The question is which strain along [0001] under uniaxial stress brings the transverse strain of HfTaVC3 (P-3m1) to −0.17 %, within 0.04 %. Calculations with PBE in VASP 6.6.1 answer it. Runs are available only at -1.6, -0.8, +0.8 and +1.6 %.

Run 1 at −0.8 % yields 0.19 %. The value is too high. Since a crystal that is stretched in one direction usually shrinks across it, the next setting is +0.8 %, which gives −0.19 %.

The result lies within tolerance. Total: two runs. By interpolation, the value −0.17 % is reached at about +0.716 %.